# Search for a target formation energy among crystals that contain aluminium

Which of 13 crystals that contain aluminium comes to a formation energy of -0.7162 eV/atom, within 0.0700 eV/atom, was determined through successive PBE calculations in CP2K, one candidate per run.

Earlier calculations give the mean nearest-neighbour distance for each candidate, as shown below.

| candidate | mean nearest-neighbour distance (Å) |
|---|---|
| AlCo2Ru (Heusler) | 2.536 |
| AlGaSbAs (P3m1) | 2.552 |
| AlNiPdBi (Pmn2_1) | 2.608 |
| Al2In5Sb7 (R3m) | 2.805 |
| AlGaCu2O4 (P-3m1) | 1.913 |
| ScAl2P3 (P-6m2) | 2.549 |
| TiAl2BiO6 (R3) | 1.966 |
| Al2InSb3 (I-4m2) | 2.735 |
| TiAlW2 (Heusler) | 2.730 |
| Al2CoRu (Heusler) | 2.544 |
| Al4Ni3Pt (R3) | 2.446 |
| AlGaIn2O6 (P-6m2) | 1.989 |
| Al6PN5 (P3m1) | 1.942 |

The choice was guided by earlier results for crystals that contain aluminium, in which a larger mean nearest-neighbour distance usually accompanied a higher formation energy. The first candidate is Al2InSb3, whose formation energy comes out as -0.1616 eV/atom. As the value is above the target, AlCo2Ru is chosen next for its smaller mean nearest-neighbour distance of 2.536 Å, and it gives -0.1479 eV/atom. The result for AlCo2Ru moved away from the target, contrary to the rule of thumb, which shows that the mean nearest-neighbour distance is not the only factor. As the value is above the target, Al4Ni3Pt is chosen next for its smaller mean nearest-neighbour distance of 2.446 Å, and it gives -0.7339 eV/atom. This crystal is therefore the one that was sought, and the search ended there.